## Finding the pressure at which NaAu2Br2Cl (P3m1) reaches a target density

The goal is a density of 7.318 g/cm³ for NaAu2Br2Cl (P3m1), within 0.020 g/cm³, by adjusting the pressure. The runs below were done with PBE in VASP 6.6.1. Runs can be set up at 0, 0.5, 1 and 2 GPa, but not at any setting other than these.

A first run at 0 GPa comes out at 6.906 g/cm³. Here it helps to recall that pressure raises the density. The value is currently too low, so the next run uses 0.5 GPa and gives 7.032 g/cm³. A linear estimate based on the last two runs suggests 1.63 GPa. The closest setting is 2 GPa, and the calculation there gives 7.314 g/cm³. That is within tolerance of the target, so the search stops here.

Below is a summary of the runs discussed so far, listed in the order they were done.

| pressure (GPa) | density (g/cm³) |
|---|---|
| 0 | 6.906 |
| 0.5 | 7.032 |
| 2 | 7.314 |